Using PBEsol in the unnamed code, we search for the pressure that gives AlAu2 (I4/mmm) a Fermi velocity of 11.59 ×10⁵ m/s, within 0.01 ×10⁵ m/s. Calculations were possible only at 0, 4, 8, 12 and 16 GPa.

Starting with 0 GPa, we get 11.52 ×10⁵ m/s.

With the first run at an extreme setting and its value too low, every remaining setting lies on one side of it. Of these, we take 8 GPa next, and it gives 11.59 ×10⁵ m/s. Since the result now agrees with the target within the tolerance, no further runs are needed.